Screening of crystals of four elements by minimum direct gap

The aim is to find, among 10 crystals of four elements, one with a minimum direct gap of 2.10 eV within 0.20 eV. Candidates are calculated one after the other with HSE06 in VASP. All calculations start from structures relaxed with PBE.

Each candidate's mean atomic mass is known beforehand and is given here.

```
candidate  structure  mean atomic mass (u)
ZnSnTeSe        P3m1                  97.7
ScNbSi2O8      I-4m2                  26.8
BeCdSeS         P3m1                  58.1
ScInCu2O4      P-31m                  43.9
La2LuAlO6        R-3                  57.6
ScAl2BN4        P3m1                  20.7
Al3InB2N6       P3m1                  25.1
Sc2SiGeO7         Cm                  27.5
BaTi2SnO6       I4mm                  44.8
Zn2PbAsP        P4mm                  88.8
```

The choice is guided by earlier results for crystals of four elements, in which a higher mean atomic mass mostly coincides with a smaller minimum direct gap. Starting with Zn2PbAsP, the result is 1.17 eV. Below the target, the search moves to a lower mean atomic mass and takes BeCdSeS (58.1 u). This gives 1.96 eV. This result lies within the tolerance, so this crystal is the one looked for.